Which of 11 films with (11-20) faces had an electron affinity of 3.830 eV, within 0.050 eV? To find out, we calculated the electron affinity of one candidate at a time, using AM05 in SIESTA. Before these calculations, the crystal structures had been relaxed with PBE.

The following table shows the band gap for each candidate, taken from earlier calculations.

| candidate | crystal structure | film | band gap (eV) |
|---|---|---|---|
| AlGaSbAs(11-20) | R3m | 4.2 Å | 1.6 |
| Al2Ga3Sb5(11-20) | R3m | 8.8 Å | 0.8 |
| Si(11-20) | R-3 | 11.8 Å, H-capped | 0.6 |
| Al2InSb3(11-20) | P3m1 | 6.7 Å | 0.2 |
| Ga5SbAs4(11-20) | R3m | 6.2 Å | 0.3 |
| Al2GaP3(11-20) | P3m1 | 7.8 Å | 1.3 |
| MgCdSe2(11-20) | P3m1 | 4.3 Å | 2.8 |
| Al2In3P5(11-20) | R3m | 6.1 Å | 0.7 |
| Si2GeSn(11-20) | P3m1 | 8.2 Å, H-capped | 1.3 |
| Ga2BiP(11-20) | R3m | 4.2 Å | 1.4 |
| AlH3(11-20) | R-3c | 4.5 Å | 2.8 |

We used a trend seen in earlier results for films with (11-20) faces: those with a larger band gap mostly had a smaller electron affinity. This guided which candidate we picked. The first candidate was AlH3(11-20), and its electron affinity came out as 3.357 eV. Since the value was too low, the next candidate needed a smaller band gap. We took Ga2BiP(11-20) (1.4 eV), which gave 3.359 eV. Too low. We moved to a crystal with a smaller band gap and chose Si(11-20), at 0.6 eV. Its result was 3.846 eV. The value lay within the tolerance, so this crystal was the one, and the search was complete after three runs.